The question was at which biaxial strain in the (110) plane the minimum direct gap of ZnSiAs2 (I-42d) reaches 0.703 eV, to within 0.030 eV. I've tried to answer it with PBEsol calculations in GPAW. Bear in mind that the only settings available for runs are -3.6, -2.4, -1.2 and 0 %.

I started at 0 %, which gave 1.029 eV.

The first run used a setting at one end of the range, and its result was too high. That leaves only the settings on one side, so I tried -2.4 % next, which gave 0.703 eV. That falls within the tolerance, so no further runs were needed.